Target: a band gap of 3.97 eV ± 0.10 eV, sought among 11 crystals that contain bismuth. Each candidate is a separate HSE06@PBE calculation in GPAW. Structures were taken as relaxed with PBEsol prior to the calculations reported here. The table below gives the known mean atomic mass for every candidate.

| candidate | structure | mean atomic mass (u) |
|---|---|---|
| AgBi2S3Cl | P2_1/m | 94 |
| Ba2TaBiO6 | Fm-3m | 76 |
| K2NaBiF6 | P4/mmm | 42 |
| NaBiSe2 | R3m | 97 |
| LiNbAlBiO6 | Pm | 43 |
| AlHgBiTe4 | I-4 | 135 |
| Sr3BiN | Pm-3m | 97 |
| CsZr2BiO6 | P4/mmm | 62 |
| BiF3 | Pnma | 66 |
| LiNbBi2O6 | Pm | 61 |
| Al2Ga2Bi2O9 | Pbam | 50 |

Among crystals that contain bismuth, a higher mean atomic mass has mostly gone with a smaller band gap in earlier results. The search used this as a guide.

A first calculation for AgBi2S3Cl returns 1.38 eV.

The value is below the target, so Al2Ga2Bi2O9 is chosen for its lower mean atomic mass of 50 u. Its result is 3.93 eV.

The result lies within the tolerance, which makes this the crystal being looked for.